We look for a minimum direct gap of 1.01 eV, within 0.10 eV, among 8 crystals that contain indium. Each candidate is calculated separately. The method is G0W0@PBE, the program VASP 6.6.1. The atomic positions and cells had been relaxed with PBE before these runs.

Each candidate's mean atomic mass is known in advance. It is listed below.

```
candidate  structure  mean atomic mass (u)
AlInO3      P6_3/mmc                 37.96
Ga3InP4         P3m1                 55.99
AlInAsP         P3m1                 61.92
Sc3InN4        P-6m2                 38.21
InAlSb2         P3m1                 96.33
Ga2InBN4          Pm                 40.14
AlInO3           R32                 37.96
InAu7O4         C2/m                129.80
```

For crystals that contain indium, earlier results link mean atomic mass and minimum direct gap. Where the mean atomic mass is higher, the minimum direct gap is mostly smaller. This helps us pick candidates. We begin with AlInO3 (R32) and obtain 4.26 eV. This is too high. So we pick a crystal with a higher mean atomic mass: InAu7O4, with 129.80 u. It gives 1.03 eV. With this crystal the search is complete.